Which biaxial strain in the (010) plane gives ZrHf3O8 (Pmm2) a density of 9.688 g/cm³, to within 0.030 g/cm³? We find out by calculating with PBEsol in the unnamed code. The settings we can actually compute are -1.5, 0, +1.5 and +3 %, and that is the full list.

We begin with +3 %, which gives 9.170 g/cm³. Right now we are too low. Here the physics helps: stretching a crystal usually lowers its density. That points us to +1.5 %, which gives 9.335 g/cm³. A straight line through our last two results says about −1.7 %. We pick −1.5 %, the setting nearest to it, and get 9.677 g/cm³. With 9.677 g/cm³ at −1.5 %, we meet the target of 9.688 g/cm³ and stop.